Here the search runs over 11 crystals of space group P-62m, seeking a formation energy of -1.52 eV/atom within 0.07 eV/atom. We compute one candidate at a time, with LDA in the unnamed code. Earlier calculations give the following values of mean nearest-neighbour distance for the candidates.

```
candidate,mean nearest-neighbour distance (Å)
NiPdSi,2.3317
TaN,2.0635
PdPtSi,2.4197
CoSb6S2,2.7995
CoP6Te2,2.4535
Pd2Si,2.4344
CoPdSi,2.3022
PdIrSi,2.3942
CoSb6Se2,2.8259
NbN,2.0644
CoSb6Te2,2.8594
```

In earlier results for crystals of space group P-62m, candidates with a larger mean nearest-neighbour distance have mostly had a higher formation energy, which points the search in a useful direction.

The first candidate is CoPdSi, with a formation energy of -0.58 eV/atom. That is too high, so next we take a crystal with a smaller mean nearest-neighbour distance: TaN, whose mean nearest-neighbour distance is 2.0635 Å. It gives -1.54 eV/atom. The search is therefore over: this crystal meets the requirement.